We want the biaxial strain in the (11-20) plane at which AlInO3 (R3c) has a volume per atom of 11.005 Å³, to within 0.030 Å³. The runs use PBE+D3 in VASP. The available settings are 0, +1.5, +3 and +4.5 %. There are no runs at any other setting.

The first run is at 0 % and gives 10.394 Å³.

The value so far is too low. Since stretching a crystal usually gives it more volume, the next setting to try is +1.5 %, on the side that this points to. It gives 10.606 Å³.

On a straight line through the last two results, the target sits at about +4.3 %. At +4.5 %, the nearest setting, we get 11.023 Å³.

Inside the tolerance. The search finishes after three runs.